Selecting among crystals that contain tantalum by formation energy

Among 12 crystals that contain tantalum, one with a formation energy of -0.18 eV/atom is wanted, to within 0.03 eV/atom. The formation energy is obtained for each candidate in turn with MACE-MPA-0, using MACE. The following table lists the mean nearest-neighbour distance of the candidates, drawn from calculations carried out earlier.

| candidate | mean nearest-neighbour distance (Å) |
|---|---|
| Hf2TaC2N (P-3m1) | 2.26 |
| Ta4Cr2N3 (C2/m) | 2.01 |
| TaNb5N10 (Cm) | 2.01 |
| Ta2Nb2AsP3 (Pm) | 2.53 |
| Hf2TiTaSi4 (Pmmm) | 2.63 |
| Ta2Se5 (Cmmm) | 2.50 |
| Ta3SnS6 (P6_3/mcm) | 2.53 |
| ZrTaSi4 (P2) | 2.60 |
| TiTaSi2 (Cmmm) | 2.58 |
| Ta2SiGe (Pmm2) | 2.67 |
| TaNbMnMo3 (R3m) | 2.69 |
| Ta3C2N (R32) | 2.25 |

Among crystals that contain tantalum, a larger mean nearest-neighbour distance has mostly gone with a higher formation energy in earlier results, and the choice of candidates is guided by this.

1. The first calculation, for TaNbMnMo3, yields -0.01 eV/atom.
2. Since the result exceeds the target, TiTaSi2 is chosen next for its smaller mean nearest-neighbour distance of 2.58 Å. Its value is -0.38 eV/atom.
3. Joining the last two results by a straight line gives a mean nearest-neighbour distance of about 2.64 Å for the target. Hf2TiTaSi4, with 2.63 Å, is the closest of those remaining and gives -0.39 eV/atom.
4. The value for Hf2TiTaSi4 departs from the target, contrary to expectation from its mean nearest-neighbour distance. Other factors play a part, and the search proceeds. Since the result falls short of the target, Ta2SiGe is chosen next for its larger mean nearest-neighbour distance of 2.67 Å. Its value is -0.19 eV/atom.

This crystal matches the target within the tolerance and is the one sought.